# BiSbS3 (single layer): search over biaxial strain in its plane for a target band gap

Calculations with PBE in GPAW 26.7.0 were used to find the biaxial strain in its plane that brought the band gap of BiSbS3 (single layer) to 0.926 eV, within 0.010 eV. The runs were limited to -1.6, -0.8, 0, +0.8 and +1.6 %. No other settings were possible.

First run at 0 %: 0.838 eV. Too low. With only one point the direction was not known, so a second run followed at −0.8 %, giving 0.920 eV. The search ended here, since the result was inside the tolerance. Total: two runs.